**Matching a target electron affinity within films with (100) faces**

Looking among 9 films with (100) faces for an electron affinity of 3.3 eV within 0.1 eV. Electron affinity is calculated for one candidate at a time, with PBEsol in VASP 6.6.1.

Band gap for each candidate, from earlier calculations:

| candidate | crystal structure | film | band gap (eV) |
|---|---|---|---|
| TiO2(100) | C2/m | 11.7 Å | 2.8 |
| Si3GeC2(100) | C2 | 14.9 Å | 0.2 |
| Cs3I2Br(100) | Cmmm | 6.3 Å | 3.4 |
| GaAlN2(100) | Pmn2_1 | 9.4 Å | 2.4 |
| Ga5P4N(100) | Imm2 | 3.7 Å | 2.0 |
| LaGaO3(100) | – | 8 Å, O at the surface | 2.7 |
| TiSiO4(100) | Pmn2_1 | 7.0 Å | 1.6 |
| GeSn(100) | Pmma | 4.3 Å, H-capped | 1.4 |
| Ag3AsS4(100) | Pmn2_1 | 11.6 Å | 0.9 |

The choice is guided by earlier results for films with (100) faces: where the band gap is larger, the electron affinity is mostly smaller. First candidate: GeSn(100), electron affinity 3.5 eV. This is too high, so a crystal with a larger band gap is taken next: TiSiO4(100), whose band gap is 1.6 eV. It gives 4.4 eV. The result for TiSiO4(100) goes the wrong way. Band gap does not decide everything. Search goes on. To bring the result down, LaGaO3(100) was tried, having a larger band gap of 2.7 eV. It gives 3.4 eV. It is within tolerance, so this is the crystal sought.